The question is which of 15 crystals that contain sodium has a minimum direct gap within 0.100 eV of 6.756 eV. Calculations with HSE06 in VASP are made for one candidate after another.

The volume per atom of each candidate is known from earlier calculations. The following table lists these values.

| candidate | volume per atom (Å³) |
|---|---|
| Na3PSe4 (I-43m) | 24.569 |
| Na2AlGaTe4 (Pc) | 34.115 |
| Na3TeF (Pm-3m) | 20.643 |
| NaInCd2Se4 (I-42m) | 29.856 |
| CsNa2P (Heusler) | 27.153 |
| Na2Se (Pn-3m) | 40.797 |
| CsNa2Bi (Heusler) | 34.249 |
| Na3AsSe4 (I-43m) | 25.204 |
| NaAlHg2S4 (I-42m) | 24.342 |
| NaGaS2 (I-42d) | 23.067 |
| NaNbO3 (P4mm) | 12.339 |
| Na2InH4ClO4 (P4/nmm) | 13.454 |
| Na2CO3 (P6_3/mcm) | 10.975 |
| NaO (P4_2/mnm) | 15.235 |
| Na2InH4BrO4 (P4/nmm) | 13.899 |

Within crystals that contain sodium, earlier results show a trend. Those whose volume per atom is larger mostly have a minimum direct gap that is smaller. This trend guides which candidate is taken next.

The first candidate, Na2InH4BrO4, gives 4.784 eV. Being below the target, this calls for a candidate with a smaller volume per atom. NaNbO3, at 12.339 Å³, gives 4.080 eV. The rule of thumb fails for NaNbO3, whose result moved away from the target. The volume per atom does not determine everything. A result that is too low calls for a smaller volume per atom. The candidate Na2CO3 has 10.975 Å³. It yields 6.822 eV. This crystal is therefore the one that was sought.